Ti3VB4 (Pm): dependence of the volume per atom on biaxial strain in the (001) plane

Calculations with vdW-DF2 in SIESTA 5.4.2 were used to find the biaxial strain in the (001) plane that brings the volume per atom of Ti3VB4 (Pm) to 10.88 Å³ within 0.02 Å³. Within this data set, the setting takes the values 0, +1, +2 and +3 % only.

A first run was made at 0 %. It gives 10.73 Å³. Because stretching a crystal usually gives it more volume and the present value is too low, setting +2 % was taken next. It gave 11.05 Å³. A straight line through the last two runs reaches the target at about +0.9 %. The nearest available setting is +1 %, which gives 10.89 Å³. This meets the target: +1 %, with 10.89 Å³, after three runs.